# On finding a specified elastic constant C44 among crystals with the antifluorite structure

One of 8 crystals with the antifluorite structure is to be identified whose elastic constant C44 comes to 29.20 GPa, within 2.00 GPa. The candidates are calculated in turn with vdW-DF-cx in SIESTA 5.4.2. The following table lists the candidates together with their formation energy, taken from earlier calculations.

| candidate | formation energy (eV/atom) |
|---|---|
| Mg2Pb | -0.062 |
| Cd2Pb | 0.264 |
| Mg2Sn | -0.209 |
| Rh2Bi | 0.350 |
| Rh2P | -0.695 |
| In2Pb | 0.169 |
| Rh2Sb | -0.086 |
| Mg2Si | -0.164 |

Among crystals with the antifluorite structure, a higher formation energy has mostly gone with a lower elastic constant C44 in earlier results, and the choice is made accordingly.

1. The first candidate is Mg2Sn, whose elastic constant C44 comes out as 32.18 GPa.
2. This is too high, so a crystal with a higher formation energy is taken next: Rh2Sb, with a formation energy of -0.086 eV/atom. It gives 41.83 GPa.
3. The result for Rh2Sb moved away from the target, contrary to the rule of thumb, so the formation energy alone does not determine the outcome. The search continues. Being above the target, the result points to a crystal with a higher formation energy. For In2Pb, with 0.169 eV/atom, the calculation gives 0.14 GPa.
4. The last two results, connected by a straight line, point to a formation energy of about -0.009 eV/atom. The next candidate is therefore Mg2Pb, whose formation energy of -0.062 eV/atom is closest. Its result is 28.88 GPa.

The crystal thus meets the target of 29.20 GPa, and no further candidate is examined.